Which of 11 crystals of space group Pbcn has a volume per atom of 12.4 Å³, within 0.1 Å³? The volume per atom is calculated with PET-OMAD-S in UPET 0.3.1, one candidate at a time. The following table lists the mean atomic mass of each candidate, which is already known.

| candidate | mean atomic mass (u) |
|---|---|
| HfO2 | 70.16 |
| MgH2 | 8.77 |
| In2O3 | 55.53 |
| TiO2 | 26.62 |
| V2C | 37.96 |
| GeO2 | 34.88 |
| CaCl2 | 36.99 |
| NbO2 | 41.63 |
| Mo2C | 67.97 |
| W2C | 126.56 |
| SnO2 | 50.24 |

Within crystals of space group Pbcn, earlier data show that crystals with a higher mean atomic mass mostly also have a larger volume per atom. This is used to direct the search. First, Mo2C is calculated, giving 12.2 Å³. The value lies below the target. The next candidate has a higher mean atomic mass: HfO2, at 70.16 u, which gives 12.0 Å³. Against the rule of thumb, HfO2 lies further from the target. Other factors besides the mean atomic mass evidently play a part, and the search goes on. Since the result is too low, W2C is chosen next for its higher mean atomic mass of 126.56 u. The result is 12.3 Å³. This matches the target of 12.4 Å³ within the tolerance, so the search is complete.